Calculations with PBEsol in FLEUR MaX-R8.1 were performed for one candidate at a time, in order to identify among 8 crystals of space group R-3m that contain nitrogen one whose band gap is 0.683 eV, within 0.060 eV. The structures used had been relaxed beforehand with HSE06.

Each candidate's mean atomic mass, known beforehand, is shown below.

| candidate | mean atomic mass (u) |
|---|---|
| Li4BrN | 20 |
| NbAgN2 | 57 |
| SrZrN2 | 52 |
| Li4NF | 10 |
| NbCuN2 | 46 |
| Li4IN | 28 |
| NbAuN2 | 79 |
| LiNbN2 | 32 |

For crystals of space group R-3m that contain nitrogen, earlier results indicate that the band gap is mostly smaller where the mean atomic mass is higher. This was taken into account when the candidates were chosen. The first candidate is Li4IN, whose band gap was calculated as 1.688 eV. The target having been exceeded, NbAgN2 was chosen for its higher mean atomic mass of 57 u. Its calculation gave 0.704 eV. This crystal was therefore identified as the one sought, after two runs.